**Searching crystals that contain zinc for a target formation energy**

Among 11 crystals that contain zinc, you look for a formation energy of -1.621 eV/atom, with a tolerance of 0.050 eV/atom. The calculations run one by one in CP2K with PBE+D3(BJ).

Earlier calculations give the mean nearest-neighbour distance for every candidate. We collect these values in the following table.

```
candidate    structure  mean nearest-neighbour distance (Å)
ZnSiO3              Cm                                 1.75
ZnCdTe2           P3m1                                 2.72
ZnSnN2             R3m                                 2.06
ZnHgSe2           P3m1                                 2.52
ZnHgTeS           P3m1                                 2.53
Zn3CdTeSe2S       Cmm2                                 2.45
ZnIn4CdO8        F-43m                                 2.15
MgZn5O6           P3m1                                 1.99
MgZn2CdO4           Cm                                 2.02
ZnSe         NiAs type                                 2.66
Zn2AsBr            R3m                                 2.45
```

Past results for crystals that contain zinc guide the search. In these crystals a larger mean nearest-neighbour distance mostly means a higher formation energy. The first candidate is ZnHgSe2, and its formation energy comes out as -0.383 eV/atom. Since the value exceeds the target, MgZn2CdO4 comes next, with a smaller mean nearest-neighbour distance of 2.02 Å. It gives -1.591 eV/atom. That matches the target of -1.621 eV/atom, and the search ends after two runs.